Searching crystals of three elements for a target density

The aim is to find, among 10 crystals of three elements, one with a density of 6.80 g/cm³, to within 0.30 g/cm³. Candidates are calculated one after another with LDA, using SIESTA 5.4.2. For every candidate the mean atomic mass is known in advance. It is given in the table below.

| candidate | mean atomic mass (u) |
|---|---|
| LiAuGe (P6_3/mmc) | 92 |
| SnSiO4 (P321) | 35 |
| Na2Mg5Sn3 (I4/mmm) | 52 |
| ZrHfN2 (C2/m) | 74 |
| MgGeO2 (Cm) | 32 |
| Si2GeSn (P-4m2) | 62 |
| WMoSe4 (Pm) | 99 |
| Ta4CN3 (Cmmm) | 97 |
| Sc3IrC4 (Immm) | 47 |
| Mo3P2C (R32) | 60 |

For crystals of three elements, earlier results suggest that mean atomic mass and density rise together: a higher mean atomic mass usually means a higher density. This is how the candidates are chosen.

The search begins with Ta4CN3, whose density is 15.40 g/cm³.

Too high, so a lower mean atomic mass is wanted next. Sc3IrC4, with 47 u, gives 6.98 g/cm³.

Since this lies within the tolerance, the search ends with this crystal.